# Search over pressure for a target mean nearest-neighbour distance in BaSrFeBiSe6 (F-43m)

The aim here is to find the pressure at which BaSrFeBiSe6 (F-43m) has a mean nearest-neighbour distance of 2.727 Å, within 0.002 Å. The mean nearest-neighbour distance was calculated with PBE in VASP. Only the settings 0, 0.5, 1 and 1.5 GPa are accessible in these calculations.

At 1 GPa, the first calculation yields 2.705 Å.

At this point the value is too low. It is known that pressure usually brings the atoms closer together. Following this, we chose 0.5 GPa, which gives 2.716 Å.

The linear estimate based on the last two runs is about 0.00 GPa. At 0 GPa, the nearest setting available, the result is 2.728 Å.

With this, the target of 2.727 Å is met within the tolerance, and the search is finished after three runs.